### Looking for the share of As replaced by P that gives YAs (rock salt) the wanted lattice parameter a

This search looks for the share of As replaced by P that brings the lattice parameter a of YAs (rock salt) to 5.6272 Å (tolerance 0.0080 Å). Calculations use PET-OMAD-S in UPET. The available settings are limited to 0, 25, 50, 75 and 100 %, and the answer must be sought among these.

First run at 100 %: 5.6028 Å. Since the first run already used an extreme setting and its value was too low, the search can only move one way. 75 % is next and gives 5.6421 Å. The target of 5.6272 Å falls between the results for 75 % and 100 %, two neighbouring settings, but neither is within the tolerance. The closest is 75 %, at 5.6421 Å. A straight line between the two results reaches 5.6272 Å at about 84 %.